## Finding a target volume per atom among crystals of three elements

The question was which of 10 crystals of three elements comes to a volume per atom of 20.374 Å³, within 0.700 Å³. I calculated the volume per atom one candidate at a time with r2SCAN+D3(BJ) in VASP.

The mean atomic mass, which did not need calculating, is given for each candidate in the table below.

```
candidate	structure	mean atomic mass (u)
SnPbO2	P2_1/m	89.48
GaAuS2	P3m1	82.70
InAlN2	R3m	42.45
HfNbS4	P-3m1	66.61
ZnCd2Cl6	P-3m1	55.88
Sb4Te5Se	Cm	120.40
InB6N7	Fmm2	19.84
SnAsBr	P3m1	91.18
Si3SnC4	Pmm2	31.38
Ga2SeS	P-6m2	62.62
```

Earlier results for crystals of three elements show that those with a higher mean atomic mass mostly have a larger volume per atom, and I used this to guide the choice.

I started with InAlN2, whose volume per atom came out at 12.812 Å³.

Being too low, the result pointed to a crystal with a higher mean atomic mass. That was HfNbS4, at 66.61 u, with a result of 20.720 Å³.

That matches 20.374 Å³, so this crystal is the one the search was after.